**Matching a wanted band gap within crystals of space group Cm**

Which of 8 crystals of space group Cm has a band gap of 1.35 eV, within 0.10 eV? We calculate the band gap one candidate at a time with PW91 in VASP. The crystal structures had been relaxed with PBEsol before these calculations.

The following table gives the known mean atomic mass for all candidates.

<table>
<tr><th>candidate</th><th>mean atomic mass (u)</th></tr>
<tr><td>In8Ag6BiSb</td><td>118.53</td></tr>
<tr><td>Al2GaSb2As5</td><td>74.18</td></tr>
<tr><td>ZrTiO4</td><td>33.85</td></tr>
<tr><td>GaAlAs2</td><td>61.64</td></tr>
<tr><td>Y2HfSiO7</td><td>45.13</td></tr>
<tr><td>Al2GaInSbAs5</td><td>73.49</td></tr>
<tr><td>AlGaInP3</td><td>50.74</td></tr>
<tr><td>Al3Ga2InAs5P</td><td>61.73</td></tr>
</table>

Candidates are chosen using a trend seen in earlier results for crystals of space group Cm. Those with a higher mean atomic mass mostly show a smaller band gap.

1. The calculation for ZrTiO4, the first candidate, yields a band gap of 2.90 eV.
2. To bring the value down, the next candidate has a higher mean atomic mass. This is GaAlAs2 at 61.64 u, giving 1.13 eV.
3. Since the value is below the target, we turn to AlGaInP3, with a lower mean atomic mass of 50.74 u. It returns 1.36 eV.

This crystal falls within the tolerance and is therefore the match. The search took three runs.